Finding the pressure that gives InP (zinc blende) the right band gap

Calculations with PBEsol+D3(BJ) in SIESTA are used to track down the pressure at which the band gap of InP (zinc blende) comes to 0.97 eV, allowing a margin of 0.03 eV. Runs are available at 0, 2, 4 and 8 GPa and at no other settings.

At 0 GPa, the opening run comes out at 0.75 eV. Since the opening run was already at an extreme setting and fell short, the search could only move in one direction from there. It turned next to 2 GPa, which yields 0.91 eV. Heading the right way but not yet far enough, the search pushes on to 4 GPa, where the result is 1.05 eV. No available setting delivers the target of 0.97 eV within the tolerance. It lies between the results of the neighbouring settings 2 GPa and 4 GPa, of which 2 GPa is closer at 0.91 eV. Drawing a straight line between those two results suggests the target would be met at around 2.9 GPa.